Finding the strain along [001] under uniaxial stress that gives Zr3HfO8 (Pmm2) the wanted mean nearest-neighbour distance

To find the strain along [001] under uniaxial stress that brings the mean nearest-neighbour distance of Zr3HfO8 (Pmm2) to 2.061 Å, within a tolerance of 0.001 Å, a sequence of PBEsol calculations was run with VASP 6.6.1. In practice this question can only be addressed at -1.2, 0, +1.2 and +2.4 %, since these are the only settings at which runs are possible.

The search begins at +1.2 %, where the result is 2.065 Å.

This value is too high, and since a single run cannot show which direction to take, a second run is made at +2.4 %, giving 2.061 Å.

Since 2.061 Å, obtained at +2.4 %, meets the target of 2.061 Å, the search concludes after two runs.